**Worked exercise: finding the strain along [100] under uniaxial stress that gives Mg3CdF8 (Cmmm) a chosen mean nearest-neighbour distance**

Exercise: find the strain along [100] under uniaxial stress for which the mean nearest-neighbour distance of Mg3CdF8 (Cmmm) equals 2.0311 Å to within 0.0005 Å. We use PBEsol, as implemented in Quantum ESPRESSO. The calculations are limited to the settings 0, +1.5, +3 and +4.5 %.

The first run is at 0 %. It gives 2.0156 Å.

We have a value that is too low. It is known that stretching a crystal usually moves its atoms apart. That points the search toward +1.5 %. With +1.5 % we obtain 2.0256 Å.

The linear estimate is +2.3 %. Of the available settings, +3 % is nearest. It yields 2.0312 Å.

That is close enough to 2.0311 Å. No further run is needed.

The next table summarizes the runs described so far. They are listed in the order in which they were carried out.

```
strain (%)  mean nearest-neighbour distance (Å)
0                                        2.0156
1.5                                      2.0256
3                                        2.0312
```